At which share of Fe replaced by Ru does the mean nearest-neighbour distance of MnFeAs (P-62m) reach 2.4348 Å, within 0.0050 Å? SevenNet-l3i5 calculations in SevenNet 0.13.0 are used to find out. Runs are restricted to 0, 33.3, 66.7 and 100 %, with no intermediate settings possible.

At 100 %, the first calculation yields 2.5258 Å.
Since the first run, at the extreme setting, came out too high, the search can only move in one direction. 66.7 % comes next and gives 2.4368 Å.
This meets the target within the tolerance, which ends the search.